Which of the crystals that contain mercury has the wanted band gap

We look for a crystal among 11 crystals that contain mercury with a band gap of 0.529 eV, to within 0.060 eV. Each candidate is calculated separately, using LAK in VASP. All structures were first relaxed with r2SCAN and then used as they were. We already have the mean atomic mass for all candidates, as listed here.

```
candidate           mean atomic mass (u)
ZnHgS2 (P-4m2)                      82.5
HgPbS2 (R3m)                       118.0
Hg3Te2S (P-3m1)                    148.2
HgP4 (P2_1/c)                       64.9
MgHg3S4 (Pm)                        94.3
HgAs2 (I4_122)                     116.8
ZnHgSe2 (Cm)                       106.0
CdHg6Te4Se3 (R3m)                  147.4
ZnCd2HgS4 (P1)                      77.4
Cu2HgSnSe4 (I-42m)                  95.3
MgHg2Te3 (I-4m2)                   134.7
```

To choose the next candidate, the workflow relies on earlier results for crystals that contain mercury: in these, a higher mean atomic mass mostly comes with a smaller band gap. The search begins with Hg3Te2S, whose band gap is 0.000 eV. The result is below the target. We move to a crystal with a lower mean atomic mass, HgPbS2 at 118.0 u, and obtain 1.398 eV. The linear estimate from the last two results is a mean atomic mass of about 136.8 u. We take MgHg2Te3, the nearest candidate left with 134.7 u, and obtain 0.516 eV. Its result is within the tolerance, so the search stops here with this crystal as the answer.